The task is to find the strain along [0001] under uniaxial stress that brings the maximum zone-centre phonon frequency without LO shift of ScAlO3 (R3c) to 718.04 cm⁻¹, within 1.00 cm⁻¹. Calculations with PBEsol in VASP answer it. At present the workflow accepts just the settings -3.6, -2.4, -1.2 and 0 %.

Our first run uses 0 % and returns 699.89 cm⁻¹. At the outermost setting the first run gives a value that is too low. The remaining candidates all lie on one side, and the next run, with -2.4 %, gives 717.37 cm⁻¹. This is within the tolerance, so the search ends.